To find an effective electron mass of 1.572 mₑ, within 0.030 mₑ, among 13 crystals that contain lead, we calculate the effective electron mass of single candidates in turn, with PBE in CP2K.

For each candidate, the table lists the band gap from earlier calculations.

```
candidate	structure	band gap (eV)
Pb3TeSeS	P3m1	0.397
ZrSnPb2O6	I4/m	2.205
Sr2TiPbO6	P4mm	0.498
Ta2Pb4O9	P-3m1	2.367
Pb2SeS	P3m1	1.208
CaPb3Se2S2	R-3m	0.734
LaNbPb2O6	Amm2	2.667
Ti2SnPb3O9	Cm	2.134
SrMgNb2Pb2O9	P-3m1	2.752
PbCl2	rutile	3.062
BaHgPbSe3	P-6	0.885
CdPbTeSe	P3m1	0.682
SrPb2F6	I4/mmm	4.492
```

To choose the next candidate, we use a trend seen in earlier results for crystals that contain lead: where the band gap is larger, the effective electron mass is mostly larger as well.

Starting with CaPb3Se2S2, we obtain 0.176 mₑ. The result is below the target. We therefore try SrPb2F6, with a larger band gap of 4.492 eV, and obtain 1.586 mₑ. SrPb2F6 meets the target with 1.586 mₑ, close enough to 1.572 mₑ, after two runs.